Calculations with PBEsol in VASP 6.6.1 search 11 crystals that contain zirconium for a longitudinal speed of sound of 6.2 km/s, within 0.1 km/s. One candidate is calculated at a time.

The volume per atom of every candidate is known from earlier calculations. It is listed in the following table.

```
candidate    structure  volume per atom (Å³)
Zr2BC            P-3m1                13.472
YZrB4             Pmmm                10.903
Zr5SiN8          F-43m                12.533
ZrNb2B6           R-3m                 9.397
ZrTiNi2Sn2       P-4m2                17.791
ScZrCo4Si4        Cmmm                13.198
ZrIn3       Cu3Au type                21.830
Zr2TaP3         I4/mmm                17.148
Zr2HfNbN4        P-6m2                11.309
ZrTiCN          P4/mmm                11.123
BaZr2PbO6         Amm2                14.602
```

For crystals that contain zirconium, earlier results link a larger volume per atom with a lower longitudinal speed of sound in most cases. The choice of the next candidate followed this rule.

The search starts with ZrNb2B6. The result is 9.3 km/s. This exceeds the target. Zr2TaP3 is chosen next, since its volume per atom of 17.148 Å³ is larger. The result is 6.1 km/s. The crystal meets the condition. The search took two runs.